Which of 10 crystals of two elements has a mean nearest-neighbour distance of 3.210 Å, within 0.030 Å? You calculate the mean nearest-neighbour distance for one candidate at a time with PBEsol in the unnamed code. You start from the known mean atomic masses of the candidates, listed below.

```
candidate,structure,mean atomic mass (u)
LaNi2,cubic Laves,85
InCu2,cubic Laves,81
TaSi2,P6_422,79
Nb3Ag,Cu3Au type,97
BaZr3,Fm-3m,103
InSn,C2/m,117
VB2,P6_3/mmc,24
TiCo2,P6_3/mmc,55
NiCu2,I4/mmm,62
TaPd,P4/nmm,144
```

Earlier results for crystals of two elements show that a higher mean atomic mass mostly goes with a larger mean nearest-neighbour distance. We use this to choose the next candidate. The search begins with LaNi2. The calculation yields a mean nearest-neighbour distance of 2.705 Å. The value is too low. Next is InSn, whose mean atomic mass of 117 u is higher, and the result is 3.289 Å. Joining the last two results by a straight line, you expect the target at a mean atomic mass of about 113 u. You pick BaZr3, at 103 u, and get 3.189 Å. The value is close enough to 3.210 Å, so this crystal is the answer.